Among 9 crystals that contain phosphorus, we seek one whose volume per atom equals 18.4 Å³ within 0.3 Å³. The volume per atom is computed with PBE in VASP, for a single candidate per run.

We already know the mean atomic mass of all candidates, as listed here.

\begin{tabular}{lrr}
\hline
candidate & structure & mean atomic mass (u) \\
\hline
ScSb2P3 & P6/mmm & 63.6 \\
GeP4 & Cmmm & 39.3 \\
Cs2BaP2 & P-3m1 & 93.0 \\
P2C3 & P-3m1 & 19.6 \\
Ge3P4 & Immm & 48.8 \\
AlB3P4 & I-42m & 22.9 \\
TaAu3P & P6\_3/mmc & 160.6 \\
Ga2P & P6/mmm & 56.8 \\
Al5GaP6 & P-4m2 & 32.5 \\
\hline
\end{tabular}

Previous results for crystals that contain phosphorus suggest a rule we can use here: a higher mean atomic mass mostly comes with a larger volume per atom. We pick candidates accordingly. We start with AlB3P4 and obtain a volume per atom of 13.8 Å³. That is too low, so a crystal with a higher mean atomic mass is next: GeP4, with a mean atomic mass of 39.3 u. It gives 17.9 Å³. The last two results, on a straight line, point to a mean atomic mass of roughly 41.3 u. Among those left, Ge3P4 is closest (48.8 u). Result: 17.2 Å³. Against expectation, the value for Ge3P4 moved away from the target. We keep in mind that the mean atomic mass is only a rough guide and carry on. Since we are below the target, we move to a higher mean atomic mass. Ga2P, at 56.8 u, gives 18.1 Å³. That meets the target of 18.4 Å³, so the search stops with this crystal.